### Screening crystals that contain tin for a target band gap

My aim is a crystal among 11 crystals that contain tin with a band gap of 0.87 eV, give or take 0.07 eV. I run LDA calculations in PySCF for one candidate after another. Before these calculations, the structures had been relaxed with r2SCAN. The following table lists the known mean atomic mass for each candidate.

```
candidate       structure  mean atomic mass (u)
SiSn3C4             P-43m                  54.0
ZrPdSn       half-Heusler                 105.5
SnS                  Pnma                  75.4
Pt6SiGeSn             P-6                 154.4
SnO2               P6_222                  50.2
Cs2SnCl6            Fm-3m                  66.4
K2SnI6             P4/mnc                 106.5
KYSn2O6             Fm-3m                  46.1
SiSn                 Pnnm                  73.4
SnTe2                Pa-3                 124.6
Cu3Au3Sn5Bi          P3m1                 132.0
```

To choose the next candidate, I relied on earlier results for crystals that contain tin: in these, a higher mean atomic mass mostly comes with a smaller band gap. First I calculated Cu3Au3Sn5Bi, and the band gap is 0.00 eV. The value is too low. So the next pick is ZrPdSn, whose mean atomic mass is lower, at 105.5 u. It gives 0.54 eV. The value is below the target. I therefore chose SnS, with its lower mean atomic mass of 75.4 u, and got 0.92 eV. I therefore ended the search here, since this is the crystal I set out to find.